The question is which of 15 crystals of space group F-43m has an elastic constant C44 of 88 GPa, within 3 GPa. The elastic constant C44 is calculated with MACE-MPA-0 in MACE 0.3.16, one candidate at a time. The following table gives the volume per atom of the candidates. These values come from earlier calculations.

```
candidate   volume per atom (Å³)
Mg4SiSnO8                 10.807
Ag2AuSn                   19.524
BaNaCePO6                 12.970
TiNbRu4                   15.479
HfSiO4                    23.396
FeCoIrSi                  12.396
InNi2Au                   15.106
TiNiWMo                   14.633
Mg4SiPbO8                 11.144
TaAlCuAg                  15.437
AuPdPtSn                  17.570
TiTaNi4                   12.818
BaSrTiPbO6                14.252
InMo4S8                   18.965
Nb2AlCo                   15.408
```

Among crystals of space group F-43m, a larger volume per atom mostly goes with a lower elastic constant C44. Earlier results show this. The search uses it as a guide.

The first calculation is for TaAlCuAg. The result is 80 GPa. The last result is too low. A crystal with a smaller volume per atom is next. This is TiNiWMo, with a volume per atom of 14.633 Å³. It gives 81 GPa. The result falls short. The search moves to a smaller volume per atom. The candidate is BaSrTiPbO6, at 14.252 Å³. The result is 59 GPa. BaSrTiPbO6 did not bring the result closer. The volume per atom is only a rough guide. Since the value is too low, Mg4SiPbO8 follows. Its volume per atom of 11.144 Å³ is smaller. The calculation gives 88 GPa. This is the crystal looked for. The search concludes.